Task: which of 11 crystals that contain samarium has a density of states near the Fermi level of 4.3 states/eV per atom, within 0.1 states/eV per atom? We calculate the density of states near the Fermi level with PBEsol in VASP 6.6.1, one candidate at a time.

For each candidate, the mean nearest-neighbour distance is known from earlier work. Here are the values.

\begin{tabular}{lrr}
\hline
candidate & structure & mean nearest-neighbour distance (Å) \\
\hline
SmAgO2 & P6\_3/mmc & 2.092 \\
SmY & NiAs type & 3.560 \\
Sm2O3 & P-3m1 & 2.319 \\
SmSbTe & P4/nmm & 3.108 \\
SmFe2Pb2 & I4/mmm & 2.770 \\
CeSm & P4/mmm & 3.331 \\
SmVO3 & cubic perovskite & 2.057 \\
SmBi & rock salt & 3.217 \\
SmH2 & fluorite & 2.357 \\
LaSmSb2Te2 & P4mm & 3.140 \\
SmAsSe & P4/nmm & 2.853 \\
\hline
\end{tabular}

Earlier results for crystals that contain samarium show a pattern. Those with a larger mean nearest-neighbour distance mostly have a higher density of states near the Fermi level. This guides our choice. The search begins with LaSmSb2Te2, which gives 1.5 states/eV per atom. The value is below the target. So the next crystal should have a larger mean nearest-neighbour distance. SmY has 3.560 Å, and it gives 4.4 states/eV per atom. The search ends here, after two runs. This is the crystal we looked for.